Among 11 crystals that contain fluorine, one with a minimum direct gap of 6.88 eV, within 0.10 eV, was to be found. Candidates were calculated one at a time with PBEsol+D3 in SIESTA 5.4.2.

The table below gives the formation energy for each candidate, as obtained in earlier calculations.

\begin{tabular}{lrr}
\hline
candidate & structure & formation energy (eV/atom) \\
\hline
NaMgF3 & Cmcm & -3.4200 \\
KHgF3 & cubic perovskite & -2.2871 \\
NaAsF6 & Fm-3m & -2.2783 \\
Cs2SiF6 & Fm-3m & -3.3988 \\
BaIF & P4/nmm & -3.2858 \\
NaMgF3 & Pnma & -3.4456 \\
Rb2NaAlF6 & Fm-3m & -3.3714 \\
CaCdF4 & Pmmn & -3.2095 \\
CaF2 & Pnma & -4.2745 \\
KMgF3 & cubic perovskite & -3.6210 \\
CaF2 & fluorite & -4.3025 \\
\hline
\end{tabular}

The candidates were chosen with the help of earlier results for crystals that contain fluorine, in which a higher formation energy mostly goes together with a smaller minimum direct gap.

First, NaMgF3 (Cmcm) was calculated, with a result of 6.70 eV. Too low, so the search moved to a lower formation energy, choosing NaMgF3 (Pnma) at −3.4456 eV/atom. It gave 6.77 eV. Too low a result was obtained, and the next candidate, KMgF3, was picked for its lower formation energy of −3.6210 eV/atom. Its result is 7.46 eV. Based on the runs so far and the rule that guided them, a formation energy between −3.6210 eV/atom and −3.4456 eV/atom would be required. None of the remaining candidates lies in that interval, so the search has been ended. NaMgF3 (Pnma) came closest, at 6.77 eV.